# Finding the biaxial strain in the (001) plane that gives ZnTe (zinc blende) a chosen bulk modulus

Which biaxial strain in the (001) plane gives ZnTe (zinc blende) a bulk modulus of 55.1 GPa, within 0.5 GPa? We find out by calculation with PBEsol in Quantum ESPRESSO. Runs are available only at -1.5, 0, +1.5 and +3 %.

At +1.5 %, the first run yields 48.9 GPa. The value lies below the target. One point does not fix the direction. So we try 0 % next, which gives 52.0 GPa. A linear estimate from the last two runs points to about -1.5 %. The closest setting we can use is -1.5 %. The result there is 55.2 GPa. This meets the target within the tolerance. The search took three runs.

The table lists every run described above, in the order in which it was made.

| strain (%) | bulk modulus (GPa) |
|---|---|
| 1.5 | 48.9 |
| 0 | 52.0 |
| -1.5 | 55.2 |